Tuning the density of AlGa2BAs4 (Pm) by pressure

At which pressure does AlGa2BAs4 (Pm) have a density of 4.84 g/cm³, to within 0.02 g/cm³? We address this with PBE calculations in GPAW. Only the settings 0, 1.5, 3 and 6 GPa were available for the runs.

At 0 GPa, the calculation yields 4.69 g/cm³. The result so far is too low. It is known that pressure raises the density. The next run therefore uses 3 GPa. It gives 4.87 g/cm³. The target lies between the results at 0 GPa and 3 GPa. The next run is at 1.5 GPa, between them. It gives 4.79 g/cm³. The search ends without a match. The target of 4.84 g/cm³ lies between the results for 1.5 GPa and 3 GPa. Neither result is within the tolerance. The best available setting is 3 GPa, which gives 4.87 g/cm³. Linear interpolation places the target near 2.4 GPa.